This entry searches 13 crystals of space group P4mm for an elastic constant C11 of 123 GPa, within 9 GPa. Each candidate is calculated in turn with MACE-MPA-0 in MACE.

The mean nearest-neighbour distances of the candidates come from earlier calculations. They are as follows.

```
candidate   mean nearest-neighbour distance (Å)
CsRbICl                                    3.43
Re2WMoO12                                  1.86
TiAlCuAg                                   2.65
LiLaAu4Ge4                                 2.69
Mn2FeNi4Pt                                 2.52
SrZrAl4Pd4                                 2.62
ZnPdRuPb                                   2.74
Ti7Al4Cu3                                  2.76
LiTi4CuAg2                                 2.75
Ag3Rh3Sb2                                  2.81
Ti2CuPt                                    2.63
LaB5P                                      1.88
LiZnFe2As2                                 2.44
```

Earlier results for crystals of space group P4mm show that a larger mean nearest-neighbour distance mostly goes with a lower elastic constant C11. This guides the choice of candidates.

The search starts with Re2WMoO12. The result is 312 GPa. Too high. LiLaAu4Ge4 is chosen next for its larger mean nearest-neighbour distance of 2.69 Å. The result is 96 GPa. Linear estimate from the last two results: mean nearest-neighbour distance of about 2.59 Å. Nearest remaining candidate: SrZrAl4Pd4, at 2.62 Å. Result: 119 GPa. This crystal is the one sought. The search ends.